### Adjustment of thickness of a film with (11-20) faces to reach the required surface energy of Ca2PI (R-3m)

For Ca2PI (R-3m), the thickness of a film with (11-20) faces was sought at which the surface energy equalled 0.650 J/m² to within 0.007 J/m². All runs used r2SCAN in VASP. The calculations could be set up at 4.3, 8.6, 12.9 and 17.2 Å and at no other settings.

The starting point was 17.2 Å. The result was 0.783 J/m². Since the first run was already at the limit of the range and gave too high a value, the remaining settings all lay in one direction. 12.9 Å was selected next. Result: 0.781 J/m². The last step went the right way but not far enough, so the next run was at 4.3 Å. It gave 0.653 J/m². The tolerance was met, and the search ended here.